**Volume per atom of BaNi2AsP (P4mm) as a function of strain along [110] under uniaxial stress**

The task is to find the strain along [110] under uniaxial stress at which the volume per atom of BaNi2AsP (P4mm) reaches 19.503 Å³, within 0.007 Å³. PBE calculations in VASP 6.6.1 provide the answer. We can run calculations only at -1.6, -0.8, 0, +0.8 and +1.6 %.

A first calculation at 0 % returns 19.468 Å³. The current result is too low, and stretching a crystal usually gives it more volume. The search therefore tries +0.8 % next and obtains 19.507 Å³.

This is close enough to 19.503 Å³ to meet the tolerance, so no further runs follow. Exactly 19.503 Å³ falls at approximately +0.718 % when we interpolate between runs.